# Finding a crystal with a given effective hole mass among crystals of space group R3m

The goal is an effective hole mass of 0.58 mₑ, within 0.05 mₑ. The candidates are 13 crystals of space group R3m. We compute them one by one using LDA in CP2K. One point on the geometry. The structures come from an earlier relaxation with PBEsol. The table below lists the band gap for each candidate. These values come from earlier calculations.

| candidate | band gap (eV) |
|---|---|
| Al2GaIn2P5 | 0.92 |
| Si4Ge | 0.51 |
| Ca2Zn3O5 | 1.23 |
| Zn4CdS5 | 1.39 |
| Al6GaN7 | 2.79 |
| CsGeBr3 | 0.57 |
| Si3SnO8 | 3.02 |
| Al3GaAsP3 | 1.36 |
| Ga5As2P3 | 0.87 |
| Si3CO8 | 5.17 |
| Al4GaAs5 | 1.15 |
| TiSnPb2O6 | 2.49 |
| Zn3Cd2Te4Se | 0.47 |

Earlier results give us a hint for crystals of space group R3m. Those with a larger band gap mostly have a larger effective hole mass as well. We let this guide the choice. We start with Al3GaAsP3. The result is 0.28 mₑ. Too low. We move to TiSnPb2O6, whose band gap is larger at 2.49 eV. That gives 0.70 mₑ. Too high. We move to Zn4CdS5, whose band gap is smaller at 1.39 eV. That gives 0.46 mₑ. Start with the rule that guided the search. Combined with our results, it says the band gap should lie between 1.39 eV and 2.49 eV. Then compare that with the candidates still untried. There is no overlap. The nearest we came was 0.46 mₑ, for Zn4CdS5. So we stop here without finding the crystal we wanted.